This section searches for the thickness of a film with (100) faces that gives HfW (Cmmm) a work function of 3.756 eV, within 0.006 eV, using PBEsol in GPAW 26.7.0. All structures were first relaxed with PBE and then used as they were. The available settings are 6.7, 8.3, 10 and 11.7 Å. Calculations at any other setting cannot be requested.

We start at 8.3 Å and obtain 3.711 eV.

The value is too low. With only one run we cannot tell the direction, so we try 11.7 Å next and get 3.798 eV.

The runs at 8.3 Å and 11.7 Å fall on either side of the target. At 10 Å, which lies between them, the result is 3.752 eV.

That is close enough to 3.756 eV to fall within the tolerance, and the search stops after three runs.

The table below lists every run described above, in the order in which it was made.

| thickness (Å) | work function (eV) |
|---|---|
| 8.3 | 3.711 |
| 11.7 | 3.798 |
| 10 | 3.752 |